For AlAgTe2 (I-42d), the biaxial strain in the (110) plane that brings the volume per atom to 29.6 Å³ within 0.1 Å³ was sought through calculations with PBEsol in the unnamed plane-wave code. Only the values -1.6, -0.8, 0, +0.8 and +1.6 % can be sampled in the calculations.

The first run, at +0.8 %, gave 30.1 Å³.

Because stretching a crystal usually gives it more volume, a value that is too high indicates on which side the next setting should lie. Accordingly, -0.8 % was tried, with a result of 29.6 Å³. This result is within the tolerance, so the search was concluded.